Finding a crystal with a given maximum zone-centre phonon frequency without LO shift among crystals of space group Fm-3m

The goal is a maximum zone-centre phonon frequency without LO shift of 844 cm⁻¹, within 20 cm⁻¹. The candidates are 13 crystals of space group Fm-3m. We compute them one by one using PBEsol in VASP 6.6.1.

Earlier calculations already give the volume per atom for each candidate. The table shows them.

| candidate | volume per atom (Å³) |
|---|---|
| Ba2ZnWS6 | 21.956 |
| HfTiPb2O6 | 12.906 |
| Ba2CeRuO6 | 14.732 |
| ZrHfSn2O6 | 13.910 |
| Mg2Sc6N | 20.604 |
| CaSnF6 | 18.756 |
| K2LaAgCl6 | 30.986 |
| Na2PdI6 | 35.364 |
| Rb2PtCl6 | 26.824 |
| Tl2SiF6 | 16.457 |
| Nb3Al | 17.075 |
| K3Bi | 39.088 |
| Cs2LiGaCl6 | 25.184 |

Earlier results for crystals of space group Fm-3m show a trend. Those with a larger volume per atom mostly have a lower maximum zone-centre phonon frequency without LO shift. We use this to guide the choice. Take Na2PdI6 first. It gives 214 cm⁻¹. We fell short. So we pick ZrHfSn2O6, which has a smaller volume per atom of 13.910 Å³. The result is 858 cm⁻¹. This meets 844 cm⁻¹ within the tolerance. So the search has found its crystal.